At which strain along [1-100] under uniaxial stress does the mean nearest-neighbour distance of Si3Ge3N8 (R-3m) reach 1.846 Å, within 0.001 Å? PBEsol calculations in VASP 6.6.1 are used to find out. Runs are available only at 0, +1.2, +2.4 and +3.6 %.

A first calculation at 0 % yields 1.837 Å. The last result is too low. Given that stretching a crystal usually moves its atoms apart, the search continues with +1.2 %. The result there is 1.841 Å. The last two results, joined by a straight line, point to about +2.7 %. We run the nearest available setting, +2.4 %, and obtain 1.845 Å. The search is complete after three runs, since this value is within the tolerance.